This study seeks the biaxial strain in the (001) plane that brings the density of Hf3Ni2Si3 (Cmcm) to 10.65 g/cm³, within 0.03 g/cm³, by means of PBEsol calculations with VASP 6.6.1. Calculations could be carried out only at -3, -2, -1 and 0 %.

The search starts at 0 % and returns 10.30 g/cm³. The current value is too low. As stretching a crystal usually lowers its density, the appropriate next setting is -2 %, for which the calculation returned 10.57 g/cm³. A linear estimate from the last two runs gives about -2.6 %. The nearest setting that can be used is -3 %, yielding 10.70 g/cm³. No available setting meets the target of 10.65 g/cm³ within the tolerance. The adjacent settings -3 % and -2 % bracket it, and the nearer result is that of -3 %, namely 10.70 g/cm³. A straight line between the two results would reach the target near -2.6 %.